### Maximum zone-centre vibration frequency of Ge (diamond) as a function of share of Ge replaced by Si

This section determines the share of Ge replaced by Si for which the maximum zone-centre vibration frequency of Ge (diamond) is 387.74 cm⁻¹ within 6.00 cm⁻¹. All runs use PET-OMAD-S in UPET 0.3.1. Runs are available at 0, 12.5, 50, 87.5 and 100 % and at no intermediate or further settings.

The first calculation is done at 50 % and gives 402.69 cm⁻¹. The value is above the target, and the direction of change is not yet known, so a second run is done at 87.5 %, giving 494.16 cm⁻¹. Going the other way, to 12.5 %, gives 370.37 cm⁻¹, because the previous step moved away from the target. The results for the neighbouring settings 12.5 % and 50 % enclose 387.74 cm⁻¹, but both miss it by more than the tolerance. The search therefore finds no suitable setting. The closest value is 402.69 cm⁻¹ for 50 %, and a straight line between the two results gives about 33 %.

All runs described above are summarised in the following table in chronological order.

```
share replaced (%),max. vibration at Γ (cm⁻¹)
50,402.69
87.5,494.16
12.5,370.37
```